PBE calculations in Quantum ESPRESSO locate the pressure that gives AgCl (rock salt) a volume per atom of 20.4 Å³, within 0.1 Å³. The setup permits calculations at 0, 2, 4, 6 and 8 GPa and at no other settings.

At 0 GPa, the first run yields 22.1 Å³.

The current result is too high, and pressure lowers the volume per atom. The search therefore tries 4 GPa next and obtains 20.4 Å³.

That result meets the tolerance, and the search ends after two runs.